The search covers 13 crystals that contain nitrogen, with a target Debye temperature of 477.26 K and a tolerance of 10.00 K. Calculations are made with MACE-MPA-0 in MACE, one candidate at a time.

The candidates are listed with their known mean atomic mass.

```
candidate  structure  mean atomic mass (u)
YScAl2N4          P1                  30.5
Y2C3N6          C2/m                  27.1
Zr2TiNbN4       Pmmm                  47.4
YSc2Al2N5       R-3m                  30.3
NbVCN           Pmm2                  42.5
Ta3Nb2VN6         P3                  72.0
ZrTiNbN3        Imm2                  45.7
Y2ScAlN4         R3m                  38.2
FeN        rock salt                  34.9
AlGa4InN6         Cm                  42.1
TiN        rock salt                  30.9
Nb4VN5        I4/mmm                  49.3
TaNbN2          P3m1                  75.5
```

Earlier results for crystals that contain nitrogen show that those with a higher mean atomic mass mostly have a lower Debye temperature. This is used to guide the choice of candidates. First, AlGa4InN6 is calculated. Its Debye temperature is 580.40 K. Since the value is too high, Nb4VN5 is calculated next for its higher mean atomic mass of 49.3 u. The result is 517.24 K. The result is too high. Ta3Nb2VN6, whose mean atomic mass is higher at 72.0 u, follows and gives 414.06 K. The search is recorded as unsuccessful after three runs. The mean atomic mass of the wanted crystal should lie between 49.3 u and 72.0 u, as inferred from the results and the rule that guided the search. Among the untried candidates, none has a mean atomic mass in that range. Of the computed crystals, Nb4VN5 came closest, at 517.24 K.